Screening films that contain gallium for a given electron affinity

This section searches 15 films that contain gallium for an electron affinity of 3.91 eV within 0.03 eV, calculating one candidate after another with PBE in Quantum ESPRESSO.

Values of band gap for the candidates, from earlier calculations:

| candidate | crystal structure | film | band gap (eV) |
|---|---|---|---|
| GaAlSb2(11-20) | R3m | 8.8 Å | 0.74 |
| Ga4SbAsP2(11-20) | – | 8 Å, As at the surface | 1.25 |
| AlGa2N3(010) | Imm2 | 14.3 Å | 1.99 |
| Ga2AsN(11-20) | R3m | 7.3 Å | 0.48 |
| MgGaInO4(11-20) | R3m | 8.5 Å | 1.68 |
| Ga2In3As5(010) | Cm | 4.2 Å | 1.48 |
| AlGaIn2N4(010) | Cm | 6.7 Å | 1.01 |
| AlGa4As5(11-20) | R3m | 4.1 Å | 1.64 |
| Ga3AlN4(11-20) | P3m1 | 8.0 Å | 1.79 |
| YAlGaN3(100) | P2_1 | 5.1 Å | 1.54 |
| Al2Ga3As4P(11-20) | R3m | 6.0 Å | 0.39 |
| AgGaS2(110) | I-42d | 6.1 Å | 1.88 |
| AlGaInP3(010) | Imm2 | 8.0 Å | 1.28 |
| Ga4In2AsP4N(100) | – | 8 Å, N at the surface | 0.96 |
| GaInAsN(11-20) | R3m | 7.4 Å | 0.21 |

Among films that contain gallium, a larger band gap has in earlier results mostly gone with a smaller electron affinity. The choice of candidates follows this rule.

Run 1: Ga4In2AsP4N(100), 4.22 eV.

Too high. Next: Ga4SbAsP2(11-20), with a larger band gap (1.25 eV). Result: 3.91 eV.

The tolerance is met, and this crystal is the one looked for. The search took two runs.